Protocol: finding a chosen maximum zone-centre phonon frequency without LO shift within a set of crystals that contain magnesium

The maximum zone-centre phonon frequency without LO shift is to be calculated with PET-MAD-S 1.6 in UPET 0.3.1, one crystal at a time, until one of 15 crystals that contain magnesium is found with a value of 358 cm⁻¹, within 20 cm⁻¹. The following values of volume per atom come from earlier calculations on the candidates.

| candidate | structure | volume per atom (Å³) |
|---|---|---|
| LiMgC12 | P6/mmm | 8.56 |
| Mg2ZnCdSe4 | Pm | 26.01 |
| LiMg2GaS4 | I-42m | 21.47 |
| LiMgBi | half-Heusler | 22.61 |
| Mg2Zn2Te3Se | Pmm2 | 29.27 |
| MgZn5Pb2Te8 | P3m1 | 32.95 |
| Rb2Mg2SbP | P4mm | 30.16 |
| Ba2MgCl6 | P-3m1 | 28.98 |
| MgHg4S5 | I-4 | 25.44 |
| MgHgSb | half-Heusler | 26.13 |
| MgZnGeSb2 | P-6m2 | 26.46 |
| Mg4Bi2O9 | P-3c1 | 11.48 |
| Mg2Zn2HgSe5 | I-4m2 | 25.47 |
| Mg2PBr | P3m1 | 22.87 |
| RbMgInP2 | P-4m2 | 30.72 |

A guide for the search comes from earlier results for crystals that contain magnesium. Within this group, a larger volume per atom mostly goes with a lower maximum zone-centre phonon frequency without LO shift. Candidate 1 is RbMgInP2, giving 322 cm⁻¹. The value is too low, so the search turns to a smaller volume per atom: Rb2Mg2SbP, at 30.16 Å³, gives 296 cm⁻¹. The rule of thumb fails for Rb2Mg2SbP, whose result moved away from the target. The volume per atom is not all that counts, and further candidates are tried. Since the value is too low, the next crystal should have a smaller volume per atom. The choice is Ba2MgCl6, at 28.98 Å³, and it yields 356 cm⁻¹. This crystal is the one that was looked for, so the search ends here.